We had 9 films with (110) faces and wanted one with an electron affinity of 3.4 eV, give or take 0.1 eV. Each candidate took its own PBEsol calculation in CP2K, one after the other.

Earlier calculations had already given us the band gap of all the candidates. They are listed here.

\begin{tabular}{lrrr}
\hline
candidate & crystal structure & film & band gap (eV) \\
\hline
Ba2CaMoO6(110) & Fm-3m & 11.8 Å & 2.1 \\
AlAs(110) & – & 8 Å, As at the surface & 1.0 \\
Y2ScInN4(110) & P4mm & 9.5 Å & 1.1 \\
SrF2(110) & fluorite & 8.2 Å & 5.8 \\
TiSnS4(110) & Imma & 7.6 Å & 0.5 \\
Li3Cu2I5(110) & – & 10 Å, Cu at the surface & 1.3 \\
InSb(110) & – & 9 Å, Sb at the surface & 0.7 \\
Li3Ag2I5(110) & – & 10 Å, Ag at the surface & 1.7 \\
InN(110) & zinc blende & 3.5 Å & 1.2 \\
\hline
\end{tabular}

For films with (110) faces, earlier results suggested that when the band gap was larger, the electron affinity was mostly smaller. That steered the choice.

1. We picked SrF2(110) to start with, and it came out at 0.8 eV.
2. Since the result was below the target, we moved to a smaller band gap and took Ba2CaMoO6(110) (2.1 eV), which gave 3.0 eV.
3. A straight line through the last two results put the target at a band gap of about 1.4 eV. Of the crystals left, Li3Cu2I5(110) came nearest, with 1.3 eV, and it gave 4.3 eV.
4. From the last two results, a straight line gave about 1.9 eV as the band gap to aim for. Among the remaining crystals Li3Ag2I5(110) was closest, at 1.7 eV, and it gave 4.2 eV.

The search came up empty. What we had computed, together with the rule behind the search, put the wanted band gap between 1.7 eV and 2.1 eV. When we went through the candidates not yet tried, none of them had a band gap in that interval. Our closest result was 3.0 eV, for Ba2CaMoO6(110).